The search covers 13 crystals of three elements. Goal: a volume per atom of 10.745 Å³, within 0.700 Å³. Each candidate is run separately with PET-OMat-S in UPET. Candidates with their known mean atomic mass:

```
candidate,mean atomic mass (u)
FeCo3B4 (Pm),34
In6SbP5 (P3m1),80
Tl3PBr6 (Fm-3m),112
Pd4SiGe3 (P2_1/m),84
V3Mo2N5 (R-3m),41
MnPtSb (P4/nmm),124
MnZnS2 (P-3m1),46
Co8BN (P-42m),50
Mn3Fe4Pt (P4/mmm),73
W2SiGe3 (Cm),102
HfRuN2 (P4/mmm),77
MgGa2S4 (Cccm),42
Fe2Te3Se (Pm),96
```

The choice rests on earlier results for crystals of three elements. There, the volume per atom is mostly larger where the mean atomic mass is higher. First up: Fe2Te3Se. Result: 20.093 Å³. The last result is above the target, so the search moves to a lower mean atomic mass. Mn3Fe4Pt, with 73 u, gives 11.892 Å³. Too high. A crystal with a lower mean atomic mass comes next: Co8BN, at 50 u. It gives 10.640 Å³. With this result, the crystal sought is identified.